Finding the strain along [0001] under uniaxial stress that gives Al2AsP (P3m1) a chosen mean nearest-neighbour distance

The goal is a mean nearest-neighbour distance of 2.3838 Å for Al2AsP (P3m1), with a tolerance of 0.0008 Å. We vary the strain along [0001] under uniaxial stress and calculate each case with PBEsol in VASP. The available settings are limited to -2.4, -1.6, -0.8 and 0 %. Other settings cannot be computed.

At -2.4 %, the starting point, the value comes out as 2.3794 Å. Here the result is too low. Since stretching a crystal usually moves its atoms apart, we can tell where to look rather than guess. The next run uses -1.6 %, and it yields 2.3843 Å. We are now within the tolerance, and the search is complete.